**Finding the pressure that gives Cd3HgTe4 (P-43m) a wanted band gap**

For Cd3HgTe4 (P-43m), we search for the pressure that yields a band gap of 0.433 eV, allowing a deviation of 0.020 eV. Each trial is a calculation with LDA in VASP. A run is possible at each of 0, 2, 4 and 8 GPa, and these are the only settings we can use.

The search opens with a run at 0 GPa, and the result is 0.232 eV. An extreme setting was used for the first run, and the value it produced is too low. This leaves settings on one side only, and the natural next step is 2 GPa. That run gives 0.342 eV.

The linear estimate based on the two most recent runs is about 3.7 GPa. Since 4 GPa is the nearest setting available, we calculate there and find 0.436 eV. That is within the tolerance around the target of 0.433 eV, which brings the search to an end.